At what biaxial strain in the (0001) plane does the band gap of Mg2TiGeO6 (R3) come to 3.20 eV, within 0.01 eV? To find out, we ran PBE calculations in VASP 6.6.1 at several settings. Because runs can only be done at -1.6, -0.8, 0, +0.8 and +1.6 %, the question has to be settled at one of these settings.

The first run, at -1.6 %, gives 3.24 eV. The first run used the setting at the very end of the range, and its result came out too high. That leaves only the settings on one side of it, so the next run used 0 %, which gave 3.16 eV. A linear estimate based on the last two runs suggests about -0.80 %, so the next run is at -0.8 %, which comes out at 3.20 eV. That is close enough to the target of 3.20 eV, and no further runs are needed.